## Finding the right pressure for the lattice parameter a of LiZnPS4 (I-4)

The goal is to find the pressure at which the lattice parameter a of LiZnPS4 (I-4) comes to 5.74 Å, give or take 0.01 Å. The tool for this is PBE, run in CP2K 2026.2. Runs were possible at a fixed set of values, namely 0, 0.5, 1 and 2 GPa.

The search begins at 0 GPa, which gives 5.82 Å. The result is too high. Basic physics says that pressure usually shortens the lattice parameters. This makes 1 GPa the sensible next setting. It returns 5.74 Å. That is within the tolerance, so the search ends here.